The question for Ru (hcp) is this: at which pressure does its maximum zone-centre phonon frequency without LO shift come to 271.7 cm⁻¹, within 0.8 cm⁻¹? Calculations with PBEsol in VASP will tell us. Here the choice is limited: a run can be performed at 0, 2, 4, 6 and 8 GPa, and at no other setting.

Our first run is made at 0 GPa and returns 267.4 cm⁻¹.

The first run was made at one end of the range of settings, and its value came out too low. Only settings on one side of it are left to try, so we turn next to 2 GPa, which gives 271.5 cm⁻¹. Since this is within the tolerance of the target, the search ends at this point.